Finding a crystal with a set shear modulus among crystals with the cubic Laves structure that contain aluminium

Which of these 8 crystals with the cubic Laves structure that contain aluminium has a shear modulus of 74 GPa, to within 1 GPa? We work through them one at a time with PBEsol in VASP 6.6.1. From earlier calculations we already know the volume per atom of every candidate. Here they are:

| candidate | volume per atom (Å³) |
|---|---|
| SrAl2 | 23.00 |
| LaAl2 | 21.82 |
| YAl2 | 19.83 |
| CaAl2 | 20.93 |
| ZrAl2 | 17.35 |
| ScAl2 | 17.79 |
| LuAl2 | 18.86 |
| BaAl2 | 24.64 |

Among crystals with the cubic Laves structure that contain aluminium, a larger volume per atom mostly goes with a lower shear modulus, according to earlier results. This tells us where to look first. We begin with SrAl2 and obtain 40 GPa. Since we fell short, we look for a smaller volume per atom. LuAl2, at 18.86 Å³, gives 67 GPa. From the two latest results, a straight line gives a volume per atom of roughly 17.79 Å³. Among those left, ScAl2 is nearest with 17.79 Å³, and its result is 74 GPa. This is within the tolerance, so the search ends with this crystal after three runs.